Biaxial strain in its plane as a control on the effective electron mass of ZrSeS (single layer)

We ask at which biaxial strain in its plane the effective electron mass of ZrSeS (single layer) reaches 0.366 mₑ, within 0.006 mₑ, and answer this with PBEsol calculations in GPAW 26.7.0. It should be kept in mind that the calculations were restricted to -1.6, -0.8, 0, +0.8 and +1.6 %.

A first calculation at 0 % gives a value of 0.394 mₑ. As the result is too high and the direction of change is not yet known, a second calculation at -1.6 % follows, giving 0.340 mₑ. From a linear estimate based on the last two runs, the target should lie near -0.83 %. A run at the nearest available setting, -0.8 %, gives 0.367 mₑ. With the result now inside the tolerance, the search ends. It required three runs in all.